### Which pressure gives ZnPbS2 (P4mm) the wanted lattice parameter c

The question is at which pressure the lattice parameter c of ZnPbS2 (P4mm) reaches 3.788 Å, within 0.009 Å. I answered it with rev-vdW-DF2 calculations in VASP. Calculations can only be done at 0, 1, 2, 3 and 4 GPa.

The first run, at 0 GPa, gives 3.855 Å.

So far the value is too high. The next setting follows from the fact that pressure usually shortens the lattice parameters, which points to 1 GPa. Its result is 3.783 Å.

That meets the target within the tolerance, and the search ends there.

Between the calculated points, 3.788 Å would be hit at about 0.93 GPa.